The goal was to find, among 9 sheets that contain gallium, a crystal with an interlayer binding energy of 0.2855 J/m², give or take 0.0040 J/m². Candidates were calculated one by one with PBE+D3(BJ) in VASP. For each candidate, the layer spacing was known from previous calculations. These values are collected in the following table.

| candidate | form | layer spacing (Å) |
|---|---|---|
| Ga2SeS | parallel, Se over Ga | 7.85 |
| GaIn2Se4 | parallel, Se over In | 13.29 |
| GaInO2 | turned 180°, O over O | 7.36 |
| GaSbSe2S | parallel, Se over Se | 9.08 |
| GaInTeSe | parallel, Te over In | 8.32 |
| GaInTe2 | turned 180°, Te over a hollow | 8.44 |
| GaInSe2 | parallel, Se over Ga | 8.17 |
| Ga2TeSe | parallel, Te over Se | 8.85 |
| GaInSeS | turned 180°, S over Ga | 8.07 |

Previous calculations on sheets that contain gallium had shown a tendency for the interlayer binding energy to be higher when the layer spacing was larger. That tendency guided which candidate came next.

The calculation for GaInTeSe, the first candidate, gave 0.3004 J/m².

Since the value was above the target, Ga2SeS was tried next, with a smaller layer spacing of 7.85 Å. The result was 0.2881 J/m².

The match was close enough to 0.2855 J/m², and the search among the crystals ended with this one.